Which of the crystals that contain silicon reaches the target formation energy

The target is a formation energy of -0.49 eV/atom, within 0.09 eV/atom, among 11 crystals that contain silicon. We evaluate the candidates singly with BLYP+D3(BJ) in SIESTA 5.4.2.

Each candidate already has a calculated volume per atom, shown in the table.

\begin{tabular}{lr}
\hline
candidate & volume per atom (Å³) \\
\hline
ZnSiO3 (R3c) & 8.609 \\
CuSiO3 (R3c) & 8.639 \\
Sr2Si (antifluorite) & 35.514 \\
CdSiO3 (R-3c) & 9.512 \\
Ba2Si (antifluorite) & 41.799 \\
SiO2 (C2) & 16.943 \\
SiO2 (P6\_222) & 13.903 \\
Mg2Si (antifluorite) & 20.307 \\
Mg2SiGeO6 (R3) & 9.492 \\
Sr6SiGeO2 (Imm2) & 25.148 \\
SiO2 (I4\_1/amd) & 8.801 \\
\hline
\end{tabular}

Earlier work on crystals that contain silicon shows the formation energy mostly rising together with the volume per atom, so candidates with a larger volume per atom are expected to have a higher formation energy.

For ZnSiO3, the first candidate, we obtain a formation energy of -2.23 eV/atom. Since the value lies below the target, we choose a larger volume per atom and calculate Sr6SiGeO2 (25.148 Å³), which gives -1.78 eV/atom. The result falls short of the target. We therefore pick Ba2Si, whose volume per atom is larger at 41.799 Å³, and obtain -0.45 eV/atom. That matches the target of -0.49 eV/atom, and the search stops after three runs.